This section finds the pressure that gives BaHfGa2O6 (I-42m) a band gap of 2.76 eV, within 0.02 eV. All runs used PBEsol as implemented in SIESTA 5.4.2. Only 0, 1.5, 3, 4.5 and 6 GPa are available as settings for the runs.

We started at 0 GPa. This gives 2.57 eV. The result of the first run was too low. That run used a setting at the end of the range, so only one side was left to search. With 1.5 GPa, the value was 2.67 eV. A straight line through the last two runs points to about 2.8 GPa. The run at 3 GPa, the nearest setting, gives 2.77 eV. The target was 2.76 eV, and this result is within the tolerance. The search ended after three runs.